Which of the films that contain scandium has the required ionisation energy

Which of 16 films that contain scandium has an ionisation energy of 3.516 eV, within 0.100 eV? To answer this, we calculate the ionisation energy of one candidate after another with PBE in VASP.

Earlier calculations provide the mean nearest-neighbour distance for every candidate. These values are collected below.

```
candidate          crystal structure                     film  mean nearest-neighbour distance (Å)
Sc2Al3N5(11-20)                    –   8 Å, Sc at the surface                                1.927
ScGaO3(100)                     C2/m                   12.7 Å                                1.905
ScAl4N5(10-10)                     –  14 Å, Sc at the surface                                1.906
ScInO3(001)                     C2/m                   19.9 Å                                2.091
La2ScAlO6(11-20)                 R-3                    8.4 Å                                2.011
ScAlO3(11-20)                    R-3                    5.1 Å                                1.877
Sc2AlIn2N5(010)                 Imm2                    9.1 Å                                2.179
YSc4N5(010)                     Immm                    4.6 Å                                2.155
LaLu2ScO6(11-20)                   –   8 Å, Sc at the surface                                2.094
Sc3Al2GaN6(11-20)                  –   9 Å, Ga at the surface                                2.038
Sc2BiN3(010)                    Immm                    4.8 Å                                2.140
Sc2AlN3(001)                    Immm                   18.5 Å                                2.109
Y2ScNbO7(010)                     Cm                    9.6 Å                                1.960
ScCuTe2(11-20)                  P3m1                    8.5 Å                                2.634
ScPO4(110)                  I4_1/amd                    4.7 Å                                1.652
Y2Sc3N5(100)                    C2/m                   19.1 Å                                2.185
```

Since earlier results for films that contain scandium show that a larger mean nearest-neighbour distance mostly accompanies a lower ionisation energy, we let the mean nearest-neighbour distance guide the choice.

We begin with YSc4N5(010), for which the calculation gives 3.192 eV. The value lies below the target, which points to a crystal with a smaller mean nearest-neighbour distance. For LaLu2ScO6(11-20), with 2.094 Å, the result is 4.914 eV. A straight line through the last two results puts the target at a mean nearest-neighbour distance of about 2.144 Å. Of the remaining candidates, Sc2BiN3(010) comes nearest (2.140 Å), and it gives 3.579 eV. The result matches the target of 3.516 eV within the tolerance, so this is the crystal we were looking for.